Finding the biaxial strain in the (001) plane that gives NaBiS2 (I4_1/amd) its wanted density

For NaBiS2 (I4_1/amd), we search for the biaxial strain in the (001) plane that brings the density to 5.240 g/cm³, within 0.020 g/cm³. Each run uses PBEsol in GPAW. Only the settings 0, +1, +2 and +3 % are available for a run, and the search stays within them.

A first run at 0 % returns 5.363 g/cm³. The current result is too high. Since stretching a crystal usually lowers its density, the next run moves to +2 %, which gives 5.195 g/cm³. From a straight line through the last two points, the target lies at about +1.5 %. The nearest setting, +1 %, gives 5.279 g/cm³. The target of 5.240 g/cm³ lies between the results for +1 % and +2 %, two neighbouring settings, but neither result falls within the tolerance. The closest is +1 %, with 5.279 g/cm³. A straight line between the two results reaches the target at about +1.5 %.

The table below lists every run described above, in the order in which we make them.

| strain (%) | density (g/cm³) |
|---|---|
| 0 | 5.363 |
| 2 | 5.195 |
| 1 | 5.279 |